Here we search 13 crystals of space group P3m1 for one with a band gap of 1.26 eV, with a tolerance of 0.07 eV. Each step is a PBEsol0 calculation in PySCF for a single candidate. The geometry of each crystal comes from an earlier relaxation with PBEsol, a separate method. For every candidate, the mean atomic mass is already known. The table lists it.

| candidate | mean atomic mass (u) |
|---|---|
| ZnCdSe2 | 83.9 |
| Zn2SeS | 60.4 |
| Sn2PbTe2Se | 129.8 |
| Ga3InAsP3 | 61.5 |
| CdPbSe2 | 119.4 |
| Cd3HgTe2Se2 | 118.9 |
| In2SbAs | 106.6 |
| Cd2SeS | 84.0 |
| Si3Ge2Sn | 58.0 |
| Zn2TeS | 72.6 |
| GaAlSb2 | 85.1 |
| ScAlIn2N4 | 44.7 |
| Cd3HgTe2S2 | 107.1 |

A useful pattern from earlier results: among crystals of space group P3m1, a higher mean atomic mass mostly comes with a smaller band gap. We will use this as a guide. The first candidate is Ga3InAsP3, and its band gap comes out as 2.10 eV. The result is above the target. Following the rule of thumb, we move to a higher mean atomic mass and choose GaAlSb2 (85.1 u), which gives 1.26 eV. This crystal matches the target closely enough, and the search is complete.